Tuning the volume per atom of TaSi2C3 (P3m1) by biaxial strain in the (11-20) plane

This search determines the biaxial strain in the (11-20) plane that brings the volume per atom of TaSi2C3 (P3m1) to 11.98 Å³, within 0.01 Å³. Calculations use PBE and are performed in VASP 6.6.1. Runs are available only at the following settings: -0.5, 0, +0.5 and +1 %.

Starting at -0.5 %, the result is 11.70 Å³. As stretching a crystal usually gives it more volume, a value that is too low indicates on which side to continue. The next run uses +0.5 % and yields 11.88 Å³. From a linear estimate the target lies at about +1.06 %. At +1 %, the nearest available setting, the value is 11.98 Å³. This meets the target within the tolerance, which concludes the search.